For Al4As3P (Amm2), the biaxial strain in the (001) plane that gives a volume per atom of 23.240 Å³, within 0.030 Å³, is sought here with PBE in GPAW. The accessible settings are limited to 0, +0.75, +1.5 and +2.25 %, and no intermediate values can be run.

A first run at +0.75 % yields 23.063 Å³.

Because stretching a crystal usually gives it more volume, a value that is too low indicates which side to search next. The choice is +2.25 %, giving 23.401 Å³.

A straight line through the last two runs reaches the target at about +1.54 %. The nearest available setting is +1.5 %, which gives 23.235 Å³.

Here the result falls within the tolerance, which concludes the search.